## Selection of crystals of space group P2_1/c by Debye temperature

The question addressed here is which of 15 crystals of space group P2_1/c has a Debye temperature of 580 K, within 20 K. The Debye temperature is calculated for one candidate at a time with SevenNet-l3i5 in SevenNet.

For each candidate the volume per atom is known from prior calculations, as set out below.

| candidate | volume per atom (Å³) |
|---|---|
| YScAl2O6 | 11.8 |
| NbAlO4 | 9.7 |
| Ca2TaBiO6 | 14.2 |
| YNbO4 | 13.6 |
| ZnSnN2 | 14.6 |
| CoAuSe4 | 19.8 |
| HfNbO4 | 12.6 |
| TaNbO4 | 12.2 |
| CdP4 | 21.0 |
| RbCOF3 | 16.7 |
| Na2ZnTe2 | 30.7 |
| LuYAl2O6 | 12.2 |
| LuScAl2O6 | 11.3 |
| HfSe2O6 | 16.8 |
| NbGaO4 | 10.3 |

For crystals of space group P2_1/c, the Debye temperature has been found in most cases to decrease as the volume per atom increases, which informs the selection of the next candidate.

1. The first candidate is CoAuSe4, and its Debye temperature comes out at 184 K.
2. This result is too low, so a crystal with a smaller volume per atom is taken next: NbAlO4, whose volume per atom is 9.7 Å³. It gives 732 K.
3. According to a straight line through the two most recent results, the target corresponds to a volume per atom of about 12.5 Å³. The candidate closest to this value is HfNbO4, with 12.6 Å³, and it produces 453 K.
4. Joining the last two results by a straight line indicates a volume per atom of roughly 11.3 Å³ for the target. The nearest remaining candidate is LuScAl2O6 (11.3 Å³), which gives 516 K.
5. A straight line through the last two results places the target at a volume per atom of about 10.0 Å³. Among the remaining candidates, NbGaO4 comes nearest, with 10.3 Å³, and gives 570 K.

This crystal thus satisfies the condition of the search, which ends here.